**Selecting one of the crystals of space group Cm by formation energy**

The aim is to find which of 14 crystals of space group Cm has a formation energy of −0.4655 eV/atom, to within 0.1000 eV/atom. The formation energy is calculated for one candidate at a time with PBEsol in VASP 6.6.1. The candidates and their mean nearest-neighbour distance, as obtained in earlier calculations, are tabulated below.

```
candidate     mean nearest-neighbour distance (Å)
HfV3O8                                       1.84
Si3Sn3Pb4                                    2.62
AlGa5Sb4As2                                  2.54
Ga2In2AsN3                                   2.09
YSc2AlGaN5                                   2.10
ScGaBN3                                      1.73
Al3Ga2InAs6                                  2.46
Al4SbAs3                                     2.48
ZnCdTe2                                      2.68
CdHg2Te3                                     2.82
TaVP2O10                                     1.57
Sc4AlGaIn2N8                                 2.18
AlB6P3N4                                     1.71
SrHfTa2O8                                    1.98
```

In earlier work on crystals of space group Cm, those with a larger mean nearest-neighbour distance were mostly found to have a higher formation energy. Candidates are picked with this in mind. Starting with HfV3O8 gives a formation energy of −2.6905 eV/atom. The result lies below the target. The next choice, ZnCdTe2, has a larger mean nearest-neighbour distance of 2.68 Å and gives −0.3814 eV/atom. The result is within tolerance of the target, which identifies this as the crystal sought.